# The hunt for a set density among crystals of three elements

There are 10 crystals of three elements to choose from, and the target is a density of 6.758 g/cm³, within 0.300 g/cm³. Each candidate gets its own PBEsol calculation in VASP 6.6.1. Known values of mean atomic mass for all candidates are collected below.

| candidate | mean atomic mass (u) |
|---|---|
| ErNiBi (half-Heusler) | 144.98 |
| GdGa3O6 (C2/m) | 46.24 |
| Al3InAs4 (Pmm2) | 61.93 |
| NaLiH2 (P4/mmm) | 7.99 |
| Y2AlP3 (P-6m2) | 49.62 |
| Ta2HgMo (Heusler) | 164.61 |
| SrBiSb (P4/nmm) | 139.45 |
| ScIn5N6 (R3) | 58.59 |
| BaMgGa3 (I-4m2) | 74.16 |
| MnNiO3 (R-3) | 32.33 |

Guided by earlier results for crystals of three elements, the search relies on the finding that those with a higher mean atomic mass mostly show a higher density. To begin, NaLiH2 is calculated. Its density is 1.195 g/cm³. Below the target, then. Next in line is BaMgGa3, chosen for its higher mean atomic mass of 74.16 u, and it gives 5.354 g/cm³. To bring the value up, a crystal with a higher mean atomic mass is chosen: SrBiSb, at 139.45 u. It gives 6.671 g/cm³. This is the crystal the search was looking for, found after three runs.